We're searching for the biaxial strain in the (001) plane that gives BPO4 (I-4) a volume per atom of 10.75 Å³, plus or minus 0.01 Å³, by running r2SCAN in VASP 6.6.1 at several settings. Runs exist for 0, +0.5, +1 and +1.5 %. Those are the only settings we can pick from.

So first we try 0 %. That gives 10.53 Å³. The current value is too low. It is known that stretching a crystal usually gives it more volume. Following that, the next setting is +0.5 %, with a result of 10.60 Å³. A straight line through the last two results hits the target at roughly +1.57 %. The nearest setting to that is +1.5 %, which gives 10.75 Å³. Since this is within the tolerance of the target value, there is no need for another run.